To find a crystal among 11 films that contain aluminium whose work function is 4.72 eV, within 0.04 eV, we run PBE calculations in the unnamed plane-wave code for one candidate at a time.

For each candidate the mean nearest-neighbour distance is already known from earlier calculations. These values are collected below.

| candidate | crystal structure | film | mean nearest-neighbour distance (Å) |
|---|---|---|---|
| Al6NiAg(010) | – | 12 Å, Ni at the surface | 2.6045 |
| Al3Ag(001) | P2/c | 12.1 Å | 2.8259 |
| TiAlCu2(110) | P4mm | 8.3 Å | 2.5079 |
| La2AlGa3Ni2(100) | Cmmm | 8.5 Å | 2.5949 |
| Al2AsP(11-20) | R-3m | 12.7 Å | 2.5025 |
| NbAl5(10-10) | P6_322 | 8.7 Å | 2.7308 |
| Al5GaAs6(100) | C2/m | 6.7 Å | 2.5754 |
| AlIr3Si2(100) | – | 8 Å, Al at the surface | 2.4268 |
| Ti2Al3Ru5(110) | – | 11 Å, Ti at the surface | 2.5803 |
| TiAl4(11-20) | R-3m | 8.8 Å | 2.7448 |
| Al2Pt(100) | I4/mcm | 12.2 Å | 2.5802 |

For films that contain aluminium, a larger mean nearest-neighbour distance mostly goes with a smaller work function, as earlier results show. We use this to choose among the candidates. The first candidate is Al5GaAs6(100), and its work function comes out as 4.53 eV. The result is too low. Following the rule of thumb, we pick Al2AsP(11-20), which has a smaller mean nearest-neighbour distance of 2.5025 Å, and obtain 4.68 eV. This is the crystal that was sought, so the search ends here.